Screening crystals of space group Cm for a given band gap

Using PBE+D3 in SIESTA, calculate the band gap of 15 crystals of space group Cm one by one until one comes to 0.79 eV within 0.09 eV.

From previous calculations, the formation energy of each candidate is as follows.

```
candidate     formation energy (eV/atom)
Na4SiGeO6                          -2.17
Zn3Cd4Te6Se                        -0.36
AlGa5N6                            -0.83
BiSbTe2Se                          -0.26
Sb4SeS5                            -0.32
AlGaInAs3                          -0.36
Mg3HgTeS3                          -1.08
Ga5SbAs4                           -0.32
AlGaInSb3                          -0.14
AlGaInP3                           -0.42
In4SbAsP2                          -0.19
MgZnSe2                            -0.95
Bi2IBr                             -0.70
Bi2Sb2Te4SeS                       -0.25
AlGaInN3                           -0.73
```

Within crystals of space group Cm, earlier results suggest that a higher formation energy mostly means a smaller band gap. Candidates picked with that in mind.

Began with AlGaInP3 and got 1.11 eV. Going to a higher formation energy because the value is too high: Bi2Sb2Te4SeS, formation energy -0.25 eV/atom, result 0.18 eV. Since the last result is too low, tried Zn3Cd4Te6Se (a lower formation energy, -0.36 eV/atom) and got 0.84 eV. This crystal meets the target of 0.79 eV. Search ended after three runs.